Which of these 10 crystals of space group Pn-3m has a formation energy of 0.2428 eV/atom, to within 0.0300 eV/atom? We work through them one at a time with PBE in VASP.

For each candidate, the volume per atom is known from earlier calculations and is given in the following table.

| candidate | volume per atom (Å³) |
|---|---|
| Li2O | 12.11 |
| In2O | 22.61 |
| Hg2O | 24.65 |
| Hg3As2 | 28.49 |
| In2S | 47.42 |
| SiC2N4 | 21.33 |
| CrGa2Co3W2 | 12.87 |
| V2MnGa2Co3 | 11.92 |
| Ag2O | 18.55 |
| Ga2FeCo3Mo2 | 12.76 |

For crystals of space group Pn-3m, earlier results show a formation energy that is mostly higher where the volume per atom is larger. We let this guide which candidate to try.

We start with In2O, which gives -0.3098 eV/atom.

To bring the value up we choose a larger volume per atom: Hg3As2 has 28.49 Å³ and gives 0.3187 eV/atom.

A straight line through the last two results puts the target at a volume per atom of about 27.78 Å³. Of the candidates left, Hg2O comes nearest (24.65 Å³), and it gives 0.0743 eV/atom.

This search ended without a match. Going by the results so far and the rule that guided the search, the crystal we want should have a volume per atom between 24.65 Å³ and 28.49 Å³, but none of the candidates we have not yet tried falls in that range. The closest we came was Hg3As2, at 0.3187 eV/atom.